Calculations with MACE-MPA-0 in MACE search 12 crystals that contain antimony for a transverse speed of sound of 1.908 km/s, within 0.040 km/s, one candidate at a time. The table below collects the volume per atom of every candidate, taken from earlier calculations.

```
candidate,volume per atom (Å³)
AlSbO3 (cubic perovskite),10.923
BaCo2SbAsO8 (R3),14.896
InB4Sb4P (I-4),19.300
Ta4Fe4BiSb3 (P-43m),17.301
BaSr2CaSb2O (I4mm),31.378
AlIn3Sb2As2 (Cmm2),31.139
Al2Ga2SbN3 (Pm),14.945
Ga3In2Sb5 (Imm2),32.196
LiSbSe2 (Pmmn),23.795
AlGa3SbAs3 (P3m1),25.274
AlCuSb2P2 (C2),21.664
Al2GaSbP2 (P3m1),23.408
```

For crystals that contain antimony, earlier results link a larger volume per atom to a lower transverse speed of sound in most cases, and the search relies on this link.

1. The search starts with InB4Sb4P, whose transverse speed of sound comes out at 2.359 km/s.
2. Since the value is too high, the search moves to LiSbSe2, whose volume per atom is larger at 23.795 Å³. Its result is 1.913 km/s.

This crystal is the one the search looks for, so the search ends.